The question for this entry: which of 11 crystals that contain iodine has a bulk modulus of 19 GPa, within 1 GPa? We calculate the bulk modulus with PBE+D3(BJ) in CP2K, one candidate at a time.

Earlier calculations give the formation energy for each candidate, as listed below.

| candidate | formation energy (eV/atom) |
|---|---|
| KLi3I4 (Pm-3m) | -1.49 |
| MgAlSe2I (P2/m) | -0.72 |
| Au2ICl (Amm2) | -0.14 |
| Li3SI (R3) | -1.43 |
| GaCuI4 (P2/m) | -0.60 |
| Au2IBr (Amm2) | -0.12 |
| SnPbI4 (P2/m) | -0.94 |
| CsRbI2 (P4/mmm) | -1.79 |
| RbSrIBr2 (P4/mmm) | -2.05 |
| RbPb2I5 (I4/mcm) | -1.21 |
| RbGeIBr2 (P4/mmm) | -1.23 |

A useful guide for crystals that contain iodine: in earlier results, a higher formation energy mostly came with a higher bulk modulus. We choose candidates with this in mind.

The first candidate is Au2ICl. Its bulk modulus comes out as 25 GPa. The result is above the target. We move to a lower formation energy and pick MgAlSe2I (-0.72 eV/atom), which gives 36 GPa. The result for MgAlSe2I moved away from the target, against the rule of thumb, so the formation energy is not all that counts. We carry on with the search. To bring the value down we choose a lower formation energy: CsRbI2 has -1.79 eV/atom and gives 13 GPa. From the two latest results, a straight line gives a formation energy of roughly -1.51 eV/atom. Among those left, KLi3I4 is nearest with -1.49 eV/atom, and its result is 19 GPa. That meets the target of 19 GPa within the tolerance, and the search stops here.